Which of 15 crystals of space group Cmmm has a Fermi velocity of 7.46 ×10⁵ m/s, within 0.20 ×10⁵ m/s? The Fermi velocity is calculated with revTPSS in VASP 6.6.1, one candidate at a time. All structures were first relaxed with PBEsol. The calculations here used those structures. The mean atomic mass of each candidate is already known. The table lists it.

| candidate | mean atomic mass (u) |
|---|---|
| NiAg | 83.28 |
| Co2NiCu | 60.03 |
| TaNbMo2 | 116.44 |
| TaW3 | 183.12 |
| Co2NiRu | 69.41 |
| AgMo | 101.91 |
| FeCo3 | 58.16 |
| NbWMo2 | 117.16 |
| TiW3 | 149.85 |
| Ni3Pd | 70.62 |
| InCo2Ni | 72.84 |
| FeNi3 | 57.98 |
| V2GeO | 47.63 |
| Co2NiPt | 92.91 |
| Ni3Pt | 92.79 |

Earlier work on crystals of space group Cmmm shows a trend. A higher mean atomic mass mostly comes with a higher Fermi velocity. The next candidate is chosen with this in mind.

The first candidate is TiW3. Its Fermi velocity comes out at 4.79 ×10⁵ m/s.

Too low. The next candidate should have a higher mean atomic mass. TaW3, at 183.12 u, gives 7.49 ×10⁵ m/s.

This meets the target of 7.46 ×10⁵ m/s, so the search ends here.